### A worked search through crystals of four elements for a given longitudinal speed of sound

The task is to find which of 14 crystals of four elements has a longitudinal speed of sound of 4.817 km/s, within 0.100 km/s. For this, the longitudinal speed of sound of one candidate after another is calculated with WC, using SIESTA.

The table below gives the known mean atomic mass of all candidates.

```
candidate   structure  mean atomic mass (u)
TaNbP2O10        P4mm                    35
Cu2HgSiSe4      I-42m                    84
Cu2HgSiTe4      I-42m                   108
Ga3CuP2Te2      P-4m2                    74
Mg2HgTe2Se       P3m1                    97
Zn3CdSeS3        P3m1                    60
SnPbSeS           R3m                   109
Na2YTe2F         Cmmm                    68
SrBiSbO6         P312                    57
Cd2PbSe2S       P-3m1                   104
MgZn2CdO4       I-42m                    41
TaNbAl2O8          Cm                    38
Li2LuYF8          I-4                    36
Sr2ZrPbO6      P4/mmm                    57
```

Earlier results for crystals of four elements show that those with a higher mean atomic mass mostly have a lower longitudinal speed of sound. This is used to guide the choice of the next candidate.

1. The first candidate is Mg2HgTe2Se, for which a longitudinal speed of sound of 3.378 km/s is obtained.
2. This result is too low, so a crystal with a lower mean atomic mass is chosen next: Na2YTe2F, whose mean atomic mass is 68 u. It gives 4.013 km/s.
3. The result lies below the target. For this reason SrBiSbO6 is taken next, as its mean atomic mass is lower (57 u). A value of 4.808 km/s is obtained.

So the answer is SrBiSbO6: its result of 4.808 km/s meets the target.